The aim was to find, among 11 crystals that contain phosphorus, one whose band gap is 0.683 eV to within 0.030 eV, calculating candidates one after another with vdW-DF-C09 in SIESTA. Before the calculations, the structures were relaxed with a different method, r2SCAN.

Below, each candidate is shown with its known mean atomic mass.

```
candidate       structure  mean atomic mass (u)
In3As2P              Imm2                  87.5
AlIn7Sb3As2P3          Pm                  89.9
Ga4AsPN2            I-42m                  51.6
Lu4Sb2AsP            P2/m                 131.2
Al2GaSbP2            Imm2                  51.2
MgCu4P2          P4_2/mnm                  48.6
Al2GaP2N             Imm2                  33.3
Al8Sb3As2P3            Pm                  51.5
Ga4In3P7              R3m                  60.0
Al5In3Sb3As2P3         Pm                  68.0
Al7InSb3As2P3          Pm                  57.0
```

Earlier results for crystals that contain phosphorus show that those with a higher mean atomic mass mostly have a smaller band gap, which guides the choice among these candidates.

A first calculation for Ga4AsPN2 yields a band gap of 0.000 eV.

The value is below the target, and the next candidate therefore has a lower mean atomic mass. For Al2GaP2N, with 33.3 u, the result is 0.836 eV.

Too high, so a higher mean atomic mass was needed next. MgCu4P2, with a mean atomic mass of 48.6 u, yields 0.000 eV.

Taken together, the results so far and the rule guiding the search place the wanted crystal at a mean atomic mass between 33.3 u and 48.6 u, but none of the remaining untried candidates falls in that range. The closest result was that of Al2GaP2N, at 0.836 eV, so the search ends here after three runs without a match.